Our task concerns InAg3Au (R3m). We look for the biaxial strain in the (0001) plane at which its in-plane stress is 1.4 GPa, within 0.2 GPa. The calculations use r2SCAN and run in VASP. Keep in mind that only a few settings are available. They are -1.5, -0.75, +0.75 and +1.5 %.

Our starting point is -0.75 %. There the calculation gives -0.8 GPa. The current value is too low. Here the physics helps, since more stretching needs more tensile stress. The next setting is therefore +1.5 %. It gives 1.5 GPa. With 1.5 GPa at +1.5 %, we are within the tolerance. So +1.5 % is our result. The search needed two runs.